This section searches 12 point defects in crystals that contain arsenic for one whose change in volume per atom equals 4.85 %, allowing a deviation of 0.20 %. Each candidate is calculated separately in SIESTA 5.4.2 with WC. Earlier calculations provide the distance to the site's neighbours for every candidate. These values are collected below.

| candidate | crystal structure | defect | mean distance to neighbours (Å) |
|---|---|---|---|
| InAs | zinc blende | Au-doped, cell of 32 atoms | 2.53 |
| Ga2SbAs | P-4m2 | S-doped, cell of 32 atoms | 2.51 |
| BaPd2As2 | P4/mmm | 25% Sb | 2.76 |
| GaTlAsP | Pmm2 | 12.5% Si | 2.36 |
| AlGaIn2As4 | R3m | 25% Ge | 2.50 |
| Rh2As | antifluorite | 12.5% Sb | 2.58 |
| GaIn3AsN3 | Pm | 16.7% Cd | 2.22 |
| Ga5As3P2 | I-4m2 | Si-doped, cell of 30 atoms | 2.41 |
| SrPd2As2 | P4/mmm | 25% In | 2.77 |
| Li2AlAuAs2 | R3m | 12.5% Cd | 3.01 |
| CaFe2As2 | I4/mmm | 25% Ru | 2.39 |
| Ba2Pd4BiAs3 | I4mm | 25% Cu | 2.57 |

As earlier results for point defects in crystals that contain arsenic show, those with a larger distance to the site's neighbours mostly have a larger change in volume per atom as well, and this relationship informs the order in which candidates are examined.

Starting with Si-doped Ga5As3P2, the calculated change in volume per atom is 0.28 %.

Since the result falls short of the target, the next candidate is chosen with a larger distance to the site's neighbours. This is SrPd2As2 with 25% In, with a distance to the site's neighbours of 2.77 Å, and its calculation yields 6.18 %.

A linear estimate from the last two results puts the target near a distance to the site's neighbours of 2.69 Å. The closest remaining candidate is BaPd2As2 with 25% Sb (2.76 Å), which yields 4.72 %.

The deviation from the target lies within the tolerance. This crystal is accordingly the one sought, found after three runs.